### What pressure brings CuAg2Sn (Pmm2) to the wanted density

We look for the pressure that brings the density of CuAg2Sn (Pmm2) to 10.1 g/cm³, allowing a deviation of 0.1 g/cm³. Each run uses PBE in VASP. Calculations can only be carried out at the following settings: 0, 5, 10, 15 and 20 GPa.

At 0 GPa, the first calculation gives 9.2 g/cm³. The value so far is too low. Since pressure raises the density, the next setting to try is 10 GPa, which gives 10.1 g/cm³. No more runs are needed, since this result is within the tolerance of the target.